**A crystal with a given band gap among crystals of space group I-4**

Goal: a band gap of 6.130 eV ± 0.200 eV among 12 crystals of space group I-4. Candidates are calculated one by one (TPSS, VASP). The geometries come from an earlier relaxation with PBEsol.

Already available for all candidates is the mean atomic mass:

```
candidate   mean atomic mass (u)
TiSi5N8                       21
AlPO4                         20
ZrHfGeSnO8                    49
ZrHfTiGeO8                    43
ZnGeSn2N4                     54
Ga2CuAgSe4                    78
Mg2SiSnN4                     31
Ca2TiGeN4                     32
SiGeO4                        27
Si5GeN8                       23
BAsO4                         25
HfSi5N8                       31
```

Among crystals of space group I-4, a higher mean atomic mass has mostly gone with a smaller band gap in earlier results, and the choice follows this.

The first candidate is HfSi5N8, with a band gap of 3.499 eV. Below the target, so a lower mean atomic mass is needed: AlPO4, at 20 u, gives 6.157 eV. This matches 6.130 eV within the tolerance, so this crystal is the one looked for.